**Finding a crystal with a set minimum direct gap among crystals that contain hafnium**

For 10 crystals that contain hafnium, r2SCAN calculations in the unnamed plane-wave code determine the minimum direct gap one crystal at a time until one matches 2.47 eV within 0.10 eV. The table below shows the mean nearest-neighbour distance of each candidate, as found in earlier calculations.

| candidate | structure | mean nearest-neighbour distance (Å) |
|---|---|---|
| HfTiO4 | F-43m | 1.83 |
| Hf3Ge3N8 | Cc | 1.89 |
| HfTi2Pb3O9 | Pmm2 | 2.02 |
| Y2Hf2O7 | Fd-3m | 2.12 |
| HfSnPb2O6 | Pmm2 | 2.13 |
| KHf2BiO6 | Fm-3m | 2.22 |
| HfSe2 | I-42d | 2.51 |
| Ba2HfS4 | I4/mmm | 2.68 |
| SrHfAl2O6 | R32 | 1.95 |
| HfSi2O6 | C222 | 1.65 |

For crystals that contain hafnium, earlier results link a larger mean nearest-neighbour distance to a smaller minimum direct gap in most cases, and the choice of the next candidate follows this trend.

The first candidate is Hf3Ge3N8, with a minimum direct gap of 2.88 eV.

Too high, so we choose SrHfAl2O6, whose mean nearest-neighbour distance is larger at 1.95 Å. Its result is 4.38 eV.

The rule of thumb fails for SrHfAl2O6, whose result moves away from the target. Other factors besides the mean nearest-neighbour distance matter. Since the value is too high, we move to a larger mean nearest-neighbour distance and calculate HfSe2 (2.51 Å), which yields 2.46 eV.

This crystal meets the target, and the search ends.